Target: a lattice parameter c of 6.9449 Å for SiGeSn2 (P3m1), within 0.0090 Å, set by pressure. Runs use PBE in GPAW. Runs can be performed at 0, 1.5, 3 and 4.5 GPa and at no other setting.

The search begins at 0 GPa, giving 7.1150 Å. The value so far is too high. Since pressure usually shortens the lattice parameters, the next setting is 3 GPa, which gives 6.9947 Å. By a straight line through the last two results, the target lies at about 4.2 GPa. Run at the nearest setting, 4.5 GPa: 6.9438 Å. The target 6.9449 Å is met within the tolerance, which ends the search after three runs.